Candidates come from a set of 11 crystals that contain mercury, and PBE+U calculations in VASP 6.6.1 give the maximum atomic spin moment of each in turn until one reaches 6.7 μB, within 0.2 μB.

The following table lists the volume per atom for each candidate, taken from earlier calculations.

<table>
<tr><th>candidate</th><th>structure</th><th>volume per atom (Å³)</th></tr>
<tr><td>CoHgAs2O7</td><td>C2/c</td><td>15.67</td></tr>
<tr><td>Eu4Au9Hg13</td><td>P-6m2</td><td>25.11</td></tr>
<tr><td>Na2FeHgF7</td><td>Ima2</td><td>15.46</td></tr>
<tr><td>Fe2HgO4</td><td>I4_1/amd</td><td>12.62</td></tr>
<tr><td>Eu10Hg3Ru</td><td>P6_3/mmc</td><td>35.26</td></tr>
<tr><td>Ni3HgOF6</td><td>Cmc2_1</td><td>12.00</td></tr>
<tr><td>Co5HgO8</td><td>F-43m</td><td>10.36</td></tr>
<tr><td>Fe2Hg2OF6</td><td>Fd-3m</td><td>14.01</td></tr>
<tr><td>LiNiHgF6</td><td>P-31c</td><td>12.81</td></tr>
<tr><td>VHgF6</td><td>P4_2/mcm</td><td>13.33</td></tr>
<tr><td>Mn11HgO16</td><td>C2</td><td>12.08</td></tr>
</table>

Earlier results for crystals that contain mercury show that those with a larger volume per atom mostly have a larger maximum atomic spin moment. This guides the choice of the next candidate.

The search begins with VHgF6. Its maximum atomic spin moment comes out at 1.0 μB. Since the value is too low, the next choice is Eu10Hg3Ru, with a larger volume per atom of 35.26 Å³. The calculation returns 6.9 μB. The search therefore ends with this crystal as the one sought.